The task in this entry is to find, among 9 crystals that contain oxygen, one whose maximum zone-centre phonon frequency without LO shift is 737.6 cm⁻¹ within 20.0 cm⁻¹. Each candidate is calculated separately with MACE-MPA-0 in MACE 0.3.16.

Earlier calculations give the following values of mean nearest-neighbour distance for the candidates.

| candidate | structure | mean nearest-neighbour distance (Å) |
|---|---|---|
| ReWO6 | P4/mmm | 1.8995 |
| YNbSi2O8 | I-4m2 | 1.7395 |
| La4Se3S2O2 | Amm2 | 2.6030 |
| YAl2BiO6 | P-3m1 | 1.9616 |
| GdScO3 | Pmm2 | 2.1725 |
| CeGdCuO4 | Cmcm | 2.1766 |
| LiInSnO4 | Pmc2_1 | 2.0631 |
| BaCaRu2O6 | P4/mmm | 2.1404 |
| LaAlO3 | R-3c | 2.0375 |

Among crystals that contain oxygen, a larger mean nearest-neighbour distance has mostly gone with a lower maximum zone-centre phonon frequency without LO shift in earlier results. I let this guide which candidate to try. Beginning with BaCaRu2O6, I get 687.6 cm⁻¹. That is too low, so I turn to a crystal with a smaller mean nearest-neighbour distance: LaAlO3, whose mean nearest-neighbour distance is 2.0375 Å. It gives 715.7 cm⁻¹. The linear estimate through the last two points is a mean nearest-neighbour distance of 1.9573 Å. The nearest candidate still open is YAl2BiO6, with 1.9616 Å. The result is 817.0 cm⁻¹. The search ends without a match. From the results so far and the rule that guided the search, the wanted crystal should have a mean nearest-neighbour distance between 1.9616 Å and 2.0375 Å, but none of the untried candidates falls in that range. The closest result was that of LaAlO3, at 715.7 cm⁻¹.